We want the strain along [111] under uniaxial stress at which the minimum direct gap of SiGe5N8 (F-43m) reaches 2.962 eV, within 0.020 eV, and we find it with HSE06@PBE calculations in GPAW. Before these calculations, we relax the crystal structures with a different method, PBEsol. Here the calculations cover 0, +1.5, +3 and +4.5 % and no other settings.

Running first at 0 %, we get 3.172 eV. Starting at an end of the range, we get a value that is too high. That leaves one direction to search in. +3 % comes next and gives 2.965 eV. We are within the tolerance now, so we can stop. In total it takes two runs.